The problem is to find which of 13 crystals that contain lutetium has a band gap of 2.219 eV, within 0.100 eV. The band gap is calculated with LDA in GPAW, for one candidate at a time. It should be mentioned that the crystal structures had been relaxed with r2SCAN before these values were calculated.

The mean atomic mass of each candidate is already known and is listed below.

```
candidate,structure,mean atomic mass (u)
Lu2BiAs,P4/nmm,158
LuYAl6,P4/mmm,53
Lu2Zn17,R-3m,77
LaLuAl2O6,I-42m,46
LuYSc2Ta4O16,C2,56
LuScAl2O6,P2_1/c,37
Lu2O3,R-3c,80
Lu2AlGaO6,Cm,54
Lu2S3,R-3c,89
LuVO4,I4_1/a,48
LuAgSe2,P2_12_12_1,110
Lu2Pd2Sn,P4/mbm,136
LuSe,rock salt,127
```

Earlier results for crystals that contain lutetium show that those with a higher mean atomic mass mostly have a smaller band gap. This guides the choice of the next candidate.

For LuScAl2O6, the first candidate, the band gap is found to be 2.999 eV. This is too high, so a crystal with a higher mean atomic mass is taken next: LuYSc2Ta4O16, with a mean atomic mass of 56 u. It gives 3.725 eV. Contrary to the guide, the value for LuYSc2Ta4O16 departs from the target. The mean atomic mass does not account for everything, and the search is continued. As the result is too high, we proceed to Lu2S3, whose mean atomic mass of 89 u is higher. The calculation gives 2.275 eV. For Lu2S3 we obtain 2.275 eV, which satisfies the condition. This concludes the search after three runs.